The share of In replaced by Ga is varied until the volume per atom of In2CdO4 (spinel) lies within 0.100 Å³ of 13.828 Å³. The volume per atom is obtained with PBE in the unnamed plane-wave code. Only the settings 0, 25, 50, 75 and 100 % are available for calculation.

At 50 %, the first run yields 13.114 Å³. Too low a value results. A second run at 25 % is made to find the direction and gives 13.771 Å³. The deviation from 13.828 Å³ is within the tolerance. In total, the search took two runs.